**Transverse strain of Zr3CN (R-3) as a function of strain along [0001] under uniaxial stress**

The strain along [0001] under uniaxial stress required for Zr3CN (R-3) to have a transverse strain of -0.36 %, within a tolerance of 0.04 %, is found through a series of PET-MAD-S 1.6 calculations in UPET. Calculations are available only at the settings -1.6, -0.8, +0.8 and +1.6 %.

The first run, at -0.8 %, gives 0.21 %. The value obtained so far is too high. Since a crystal that is stretched in one direction usually shrinks across it, the next run uses +1.6 %, which gives -0.38 %. With the result inside the tolerance, the search is complete after two runs.